Using PET-OMat-S in UPET, we determine at which biaxial strain in the (001) plane the volume per atom of KLaTi2O6 (P4/mmm) comes to 11.963 Å³, within 0.020 Å³. Keep in mind that runs exist only for -2.4, -1.6, -0.8 and 0 %, so the answer must be one of these settings.

Run one is made at -2.4 %. It gives 11.858 Å³. Because stretching a crystal usually gives it more volume, a result that is too low tells us which side to search on. The next run uses -0.8 % and gives 12.087 Å³. A straight line through the last two runs reaches the target at about -1.67 %. The nearest available setting is -1.6 %, which gives 11.969 Å³. With 11.969 Å³ at -1.6 %, the target is met, and we stop after three runs.